Finding the strain along [0001] under uniaxial stress that gives Ta2GaC (P6_3/mmc) the wanted volume per atom

This part looks for the strain along [0001] under uniaxial stress that gives Ta2GaC (P6_3/mmc) a volume per atom of 14.093 Å³, within 0.005 Å³. All runs use PET-MAD-S 1.6 in UPET. The workflow supports runs at -1, -0.5, 0, +0.5 and +1 % and at no other settings.

To begin with, we calculate at +1 % and get 14.182 Å³.

With the value too high at this point, the physics helps: stretching a crystal usually gives it more volume. Following that, the next setting is +0.5 %, which gave 14.156 Å³.

From a straight line through the two latest points, the target should lie near -0.71 %. At -0.5 %, the nearest available setting, we get 14.110 Å³.

A straight line through the last two runs reaches the target at about -0.87 %. The nearest available setting is -1 %, which gives 14.091 Å³.

That falls within the tolerance, which finishes the search after four runs.